### Tuning the volume per atom of YCo5 (P6/mmm) through the share of Co replaced by Ir

I wanted to find the share of Co replaced by Ir at which YCo5 (P6/mmm) has a volume per atom of 16.784 Å³ (tolerance 0.200 Å³), so I ran MACE 0.3.16 with MACE-MPA-0 at several settings. Of all the settings, only 0, 40, 60, 80 and 100 % are open to me for runs.

My first run, at 40 %, gave 15.458 Å³. Since the value was too low and one run says nothing about the direction, I checked 80 % too and found 16.743 Å³. This is close enough to 16.784 Å³, and the search ended with that run.